We search 13 crystals of four elements for a formation energy of -0.46 eV/atom, within 0.10 eV/atom. Candidates are calculated one by one with SevenNet-0 in SevenNet 0.13.0.

As a guide, here is the known mean atomic mass of every candidate.

```json
[
  {"candidate": "CoNiPt4Ru2 (R-3m)", "mean atomic mass (u)": 138},
  {"candidate": "KLaC2O6 (Pmn2_1)", "mean atomic mass (u)": 30},
  {"candidate": "Sr2HfTiO6 (P4/m)", "mean atomic mass (u)": 50},
  {"candidate": "Al4SbAs2P (P3m1)", "mean atomic mass (u)": 51},
  {"candidate": "SrCaZr2O6 (P4/mmm)", "mean atomic mass (u)": 41},
  {"candidate": "In4Sb2AsP (R3m)", "mean atomic mass (u)": 101},
  {"candidate": "TiMoCN (R3m)", "mean atomic mass (u)": 42},
  {"candidate": "Ba2TaSbO6 (P4/mmm)", "mean atomic mass (u)": 67},
  {"candidate": "Ti2Co5NiW2 (P4/mmm)", "mean atomic mass (u)": 82},
  {"candidate": "LaCuC2O6 (R-3)", "mean atomic mass (u)": 32},
  {"candidate": "Sc2Al3In2N7 (R3m)", "mean atomic mass (u)": 36},
  {"candidate": "ZrHf2Ta3Sb2 (Pm)", "mean atomic mass (u)": 154},
  {"candidate": "TiTaCN (R3m)", "mean atomic mass (u)": 64}
]
```

For crystals of four elements, earlier results show that a higher mean atomic mass mostly goes with a higher formation energy. This guides the choice.

The first candidate is Sc2Al3In2N7. Its formation energy comes out as -0.90 eV/atom.

The result falls short of the target, so a higher mean atomic mass is needed. Al4SbAs2P has 51 u and gives -0.42 eV/atom.

That matches the target of -0.46 eV/atom. The search ends here.